I search 12 films that contain sulfur for an electron affinity of 2.282 eV, within 0.100 eV, calculating each candidate in turn with HSE06@PBE in GPAW. For the structures, I used the result of a relaxation with r2SCAN done before these runs.

For each candidate, the band gap from earlier calculations is:

```
candidate         crystal structure    film  band gap (eV)
SnS2(110)                     I-42d   7.8 Å           2.73
ZrSO(100)                    P4/nmm   7.2 Å           2.98
PbSnS2(010)                    Amm2   6.1 Å           1.35
Rb2S(111)              antifluorite  13.6 Å           2.65
BaNa2S2(11-20)                P-3m1   9.1 Å           3.36
MgCd5SeS5(10-10)               P31m  18.6 Å           2.51
Zn2BeTeS2(010)                 Imm2   5.9 Å           1.75
KCSN(010)                      Pbcm  13.1 Å           5.34
SrSO3(010)                   P2_1/m   5.3 Å           5.45
ZnGa2S4(101)                  I-42m  18.6 Å           3.01
NaYS2(11-20)                   R-3m   9.8 Å           3.04
BeS(10-10)                 wurtzite  17.7 Å           4.53
```

Earlier results for films that contain sulfur show that those with a larger band gap mostly have a smaller value of electron affinity. I use this to choose the next candidate.

My first run is for Zn2BeTeS2(010), and the result is 3.641 eV. That is too high, so I take a crystal with a larger band gap next: NaYS2(11-20), whose band gap is 3.04 eV. It gives 2.348 eV. With this crystal the search is complete after two runs.